For NaN3 (R-3m), the pressure giving a density of 2.030 g/cm³ within 0.020 g/cm³ is searched for, using PBEsol as implemented in SIESTA. The settings considered here are restricted to 0, 3, 6 and 9 GPa.

Starting at 9 GPa, the calculation gives 2.306 g/cm³. It is known that pressure raises the density. With the current value too high, the calculation was therefore repeated at 6 GPa, which yielded 2.181 g/cm³. A straight line through the last two runs reaches the target at about 2.4 GPa. The nearest available setting, 3 GPa, gives 2.032 g/cm³. The target is thus reached within the tolerance, and the search was completed after three runs.